I search 10 crystals that contain gallium for an effective electron mass of 0.473 mₑ ± 0.010 mₑ, calculating one candidate after another with RPBE in GPAW. Before these calculations, all structures were relaxed with PBEsol. I start from the minimum direct gaps of the candidates, which earlier calculations provide:

| candidate | minimum direct gap (eV) |
|---|---|
| AlGaInP3 (P3m1) | 1.28 |
| AlGa2InO6 (Cm) | 2.42 |
| Ga3InO6 (Cm) | 2.09 |
| AlGa3In2N6 (P31m) | 1.36 |
| Al5Ga2InSb2As6 (Pm) | 0.74 |
| ScGaO3 (P6_3/mmc) | 3.14 |
| GaAlN2 (C2) | 2.28 |
| LuGa3O6 (Cm) | 2.44 |
| Y2AlGaO6 (P-6m2) | 3.43 |
| Sr2VGaO6 (Fm-3m) | 1.57 |

Among crystals that contain gallium, a larger minimum direct gap has mostly gone with a larger effective electron mass in earlier results. This guides which candidate I try next. My first run is for ScGaO3. The effective electron mass is 0.383 mₑ. Below the target, so the next candidate should have a larger minimum direct gap. Y2AlGaO6, at 3.43 eV, gives 0.468 mₑ. This crystal fits the requirement. Search complete.